Among 12 crystals that contain tin, a crystal with a density of 12.293 g/cm³, within 0.300 g/cm³, was sought. The density was calculated for one candidate at a time with WC in GPAW 26.7.0.

The candidates and their known values of mean atomic mass are given in the table below.

```json
[
  {"candidate": "SiSn", "structure": "rock salt", "mean atomic mass (u)": 73},
  {"candidate": "AgSn", "structure": "NiAs type", "mean atomic mass (u)": 113},
  {"candidate": "SnC", "structure": "P3m1", "mean atomic mass (u)": 65},
  {"candidate": "SiGeSn2C4", "structure": "P-4m2", "mean atomic mass (u)": 48},
  {"candidate": "Fe3Sn", "structure": "P6_3/mmc", "mean atomic mass (u)": 72},
  {"candidate": "AuSn", "structure": "P4/mmm", "mean atomic mass (u)": 158},
  {"candidate": "InAuSn", "structure": "half-Heusler", "mean atomic mass (u)": 144},
  {"candidate": "Be2GeSnAs4", "structure": "I-4", "mean atomic mass (u)": 64},
  {"candidate": "AuSn", "structure": "rock salt", "mean atomic mass (u)": 158},
  {"candidate": "HfNiSn", "structure": "half-Heusler", "mean atomic mass (u)": 119},
  {"candidate": "SnSiO4", "structure": "I-4", "mean atomic mass (u)": 35},
  {"candidate": "Zr3Sn", "structure": "Pm-3n", "mean atomic mass (u)": 98}
]
```

Within crystals that contain tin, earlier results link a higher mean atomic mass to a higher density in most cases. The candidates were chosen on this basis. First, Zr3Sn was calculated. The result is 7.545 g/cm³. Since the value falls short of the target, AuSn (P4/mmm) was taken next because of its higher mean atomic mass of 158 u. The result is 12.289 g/cm³. The result matches the target of 12.293 g/cm³ within the tolerance, so this is the crystal sought.